# Tuning of the in-plane stress of LaYO3 (P-3m1) by biaxial strain in the (0001) plane

For LaYO3 (P-3m1), the biaxial strain in the (0001) plane giving an in-plane stress of 3.760 GPa within 0.400 GPa is located with LDA calculations in the unnamed code. Calculations can be carried out only at -1.6, -0.8, +0.8 and +1.6 %.

The first run, at −1.6 %, gives −4.623 GPa. It is known that more stretching needs more tensile stress. With the current value too low, +0.8 % was therefore chosen next, and 2.079 GPa was obtained. From a straight line through the last two results, the target is expected at about +1.40 %. The run at +1.6 %, the nearest possible, gives 4.015 GPa. This result lies within the tolerance of the target value, so no further runs were made.